## Phonon-limited resistivity at 300 K of InTe (rock salt) as a function of biaxial strain in the (111) plane

The aim of this series of runs is to find the biaxial strain in the (111) plane at which the phonon-limited resistivity at 300 K of InTe (rock salt) reaches 25.0 μΩ cm, within 0.2 μΩ cm. Each run is an r2SCAN calculation in the unnamed code. Calculations in this data set can be run only at -3, -2, -1 and 0 %, and no intermediate settings are available.

At -2 %, the starting point, the calculation yields 22.6 μΩ cm. Because the value falls short of the target and the right direction cannot be told from a single run, a second run is placed at -1 %, with the result 23.5 μΩ cm.

Drawing a straight line through the two most recent results puts the target at about +0.7 %. The closest setting that can be used is 0 %, which gives 25.1 μΩ cm. This meets the target of 25.0 μΩ cm within the tolerance, and the search stopped after three runs in total.